Our task is to find the pressure that brings the minimum direct gap of KI (rock salt) to 5.25 eV, within 0.03 eV. Each trial is a calculation with HSE06@PBE, run in GPAW. A different method, r2SCAN, was used to relax the structures first. Only a fixed set of settings can be run: 0, 1.5, 3 and 4.5 GPa.

Our first run is at 0 GPa. It yields 4.83 eV.

The opening run, at one extreme of the settings, fell short of the target. Because of this, only settings on one side are left. We try 3 GPa next and obtain 5.26 eV.

The result lies within the tolerance, so no further runs are needed.

An interpolation between the runs puts the exact value of 5.25 eV at about 2.93 GPa.